Target: an elastic constant C11 of 209.13 GPa, within 5.00 GPa, among 8 crystals with the zinc-blende structure. Candidates are run one by one with rSCAN in VASP. Candidates and their mean nearest-neighbour distance, known from earlier calculations:

```
candidate  mean nearest-neighbour distance (Å)
ZrC                                      2.201
TaGe                                     2.522
GaAs                                     2.452
InAs                                     2.646
GaSb                                     2.657
SnC                                      2.185
SiGe                                     2.405
TiC                                      2.041
```

Among crystals with the zinc-blende structure, a larger mean nearest-neighbour distance has mostly gone with a lower elastic constant C11 in earlier results, and the choice follows this.

GaAs is run first and yields 124.00 GPa.

Too low. Next comes TiC, with a smaller mean nearest-neighbour distance of 2.041 Å, giving 206.86 GPa.

With this result the search is complete: this crystal meets 209.13 GPa.